For MgO (rock salt), we look for the strain along [111] under uniaxial stress that brings the lattice thermal conductivity at 300 K to 52.60 W/(m K), to within 0.30 W/(m K), using PBEsol calculations in VASP 6.6.1. For this, the options are 0, +0.5, +1 and +1.5 %, with nothing outside that list.

The first run, at 0 %, gives 56.56 W/(m K). Run one used an extreme setting, and its value was too high. That leaves settings on one side only, and +0.5 % comes next, giving 54.59 W/(m K). Drawing a straight line through the last two results puts the target near +1.01 %. We run the nearest available setting, +1 %, and get 52.66 W/(m K). That falls within tolerance, which finishes the search in three runs.

The table below lists every run described above, in the order in which it was made.

| strain (%) | lattice thermal conductivity at 300 K (W/(m K)) |
|---|---|
| 0 | 56.56 |
| 0.5 | 54.59 |
| 1 | 52.66 |